### Search among crystals of space group R3m for a set minimum optical phonon frequency

Task: find which of 14 crystals of space group R3m has a minimum optical phonon frequency of 31.2 cm⁻¹, within 2.0 cm⁻¹. The minimum optical phonon frequency is calculated for one candidate at a time, with PET-MAD-S 1.6 in UPET 0.3.1.

Bulk modulus for each candidate, known from earlier calculations:

| candidate | bulk modulus (GPa) |
|---|---|
| Ga3In2P5 | 72.13 |
| GaInBiSb | 39.18 |
| Be2Cd2Te3Se | 47.43 |
| Ti2MoSi2C5 | 190.77 |
| Al5Sb2As2P | 61.35 |
| Zn5TeSe2S2 | 62.23 |
| AlInTeC | 56.13 |
| ZrHf2AsC | 123.14 |
| In7Sb6As | 45.31 |
| CdHg4S5 | 55.16 |
| InBBiAs | 59.14 |
| Mg5Te4S | 37.77 |
| Cd2SnPb2Te5 | 42.38 |
| TiNb3WC5 | 264.14 |

For crystals of space group R3m, earlier results show a trend: those with a higher bulk modulus mostly have a higher minimum optical phonon frequency. The search uses this. Start: Ga3In2P5, with a minimum optical phonon frequency of 44.6 cm⁻¹. The result is above target. We move to a lower bulk modulus and pick Mg5Te4S (37.77 GPa). Result: 26.4 cm⁻¹. A straight line through the last two results puts the target at a bulk modulus of about 46.83 GPa. Of those left, Be2Cd2Te3Se comes nearest (47.43 GPa). It gives 30.7 cm⁻¹. This is the crystal that was looked for. The search ends after three runs.